### Search over pressure for a target Fermi velocity of InBSbAs (Pmm2)

At which pressure does the Fermi velocity of InBSbAs (Pmm2) reach 7.176 ×10⁵ m/s, within 0.040 ×10⁵ m/s? Calculations with LAK in VASP are used to find it. Geometries were taken from a prior relaxation with r2SCAN. Only the settings 0, 1.5, 3 and 4.5 GPa are available for runs.

Starting at 0 GPa gives 6.987 ×10⁵ m/s.

Too low at the extreme setting, so the next run moves inward. At 1.5 GPa the result is 7.173 ×10⁵ m/s.

With 7.173 ×10⁵ m/s at 1.5 GPa, the target is met after two runs.